Tuning the uniaxial stress of Ni2Pt4Ge3 (Amm2) through the strain along [001] under uniaxial stress

The question was what strain along [001] under uniaxial stress brings the uniaxial stress of Ni2Pt4Ge3 (Amm2) to −0.796 GPa, give or take 0.080 GPa. I searched for the answer with PBEsol in GPAW. The settings available to me are -1, -0.5, +0.5 and +1 %, and nothing in between.

Starting at −0.5 %, I got a value of −0.412 GPa. The value so far was too high. Since more stretching needs more tensile stress, I knew which side to go to, and the next run at −1 % gave −0.795 GPa. This meets the target of −0.796 GPa within the tolerance, and I ended the search after two runs.